Which of 9 crystals that contain nitrogen has a minimum direct gap of 2.73 eV, within 0.05 eV? We calculated the minimum direct gap with TPSS in VASP, one candidate at a time.

Earlier calculations give the volume per atom of every candidate. These values are listed below.

```
candidate  structure  volume per atom (Å³)
AlGa5N6           R3                11.426
Ga3B2N5        I-4m2                 9.117
KYMgN2         P-4m2                22.030
Ge3N4          I-43d                11.755
Lu2InN3        P-3m1                12.561
ScN         P6_3/mmc                13.557
Ba2ZnN2       I4/mmm                22.549
Zr3Si3N8          R3                11.870
SrZnNF        P4/nmm                14.422
```

We guided the choice by a trend seen in earlier results for crystals that contain nitrogen. Those with a larger volume per atom mostly show a smaller minimum direct gap.

We began with KYMgN2, which gives 1.62 eV. The result falls short of the target. ScN, with its smaller volume per atom of 13.557 Å³, gives 1.23 eV. For ScN, the value went the wrong way. The volume per atom alone does not decide the result. To raise the result, we chose Ga3B2N5, whose volume per atom is smaller (9.117 Å³). This gives 2.74 eV. The result is within the tolerance, so the search ends with this crystal after three runs.